This search aims to identify, among 8 crystals of three elements, one whose Fermi velocity equals 0.96 ×10⁵ m/s within 0.09 ×10⁵ m/s. The Fermi velocity of each candidate is computed individually with optB88-vdW in VASP. All calculations used structures that had previously been relaxed with PBE+D3(BJ).

The candidates are listed below together with their mean atomic mass, which is known in advance.

| candidate | structure | mean atomic mass (u) |
|---|---|---|
| TaSbBr | P3m1 | 127.5 |
| YZrCl2 | R3m | 62.8 |
| TaTeSe | R3m | 129.2 |
| TiSeS | R3m | 53.0 |
| CuSnO2 | P4mm | 53.6 |
| NbSeS | R3m | 68.0 |
| TaSbI | P3m1 | 143.2 |
| ReSeS | R3m | 99.1 |

For crystals of three elements, the Fermi velocity is mostly higher where the mean atomic mass is higher, according to earlier results. This relation informs the selection.

The search starts with TaTeSe, for which the calculation gives 2.69 ×10⁵ m/s. Since the value exceeds the target, the next candidate should have a lower mean atomic mass. The calculation for YZrCl2, whose mean atomic mass is 62.8 u, gives 0.95 ×10⁵ m/s. This satisfies the tolerance, so the crystal is the one sought. The search required two runs in total.